Here the search runs over 14 films with (100) faces, seeking an ionisation energy of 9.0 eV within 0.2 eV. We compute one candidate at a time, with HSE06@PBE in GPAW 26.7.0. The crystal structures had been relaxed beforehand with a different method, PBE. We already have the band gap for each candidate from previous calculations:

```
candidate      crystal structure                    film  band gap (eV)
YAl3N4(100)                 C2/m                  19.8 Å           2.21
Na5I2Cl3(100)               C2/m                   6.1 Å           4.04
Ag2IBr(100)               P4/nmm                   4.3 Å           3.08
MgGeN2(100)               Pna2_1                   5.6 Å           2.61
ZrHfO4(100)                I-4m2                   6.0 Å           5.57
LiBeP(100)                P4/nmm                   9.0 Å           2.02
HfO2(100)               P4_2/mnm                  12.1 Å           5.81
ZrO2(100)               P4_2/nmc                   9.0 Å           4.73
LiAg3Cl4(100)               C2/m                  12.8 Å           3.08
Na3HF2(100)                 C2/m                  15.1 Å           4.47
SiGeO4(100)                 Cmmm                  15.3 Å           4.40
In2Se3(100)                 Imm2                   6.2 Å           2.30
GaTlTeSe(100)             P4/mbm                   4.2 Å           1.43
SrZnPF(100)                    –  8 Å, Zn at the surface           2.00
```

In earlier results for films with (100) faces, candidates with a larger band gap have mostly had a higher ionisation energy, which points the search in a useful direction.

For the first candidate, LiBeP(100), the calculation gives 4.8 eV.

Too low. The next candidate, HfO2(100), has a larger band gap (5.81 eV) and gives 9.0 eV.

This result is within the tolerance of the target value, so the search stops, having needed two runs.